Task: find the strain along [0001] under uniaxial stress that brings the uniaxial stress of AlInO3 (P6_3/mmc) to -2.1 GPa. The result may deviate by 0.2 GPa. We compute with PET-OMat-S in UPET 0.3.1. We can run the calculation at -1, -0.5, +0.5 and +1 %, and at no other setting.

We start at -0.5 %. The result is -1.0 GPa. The value so far is too high. We know that more stretching needs more tensile stress. The next setting is therefore -1 %. It gives -2.1 GPa. This is close enough. The search is complete after two runs.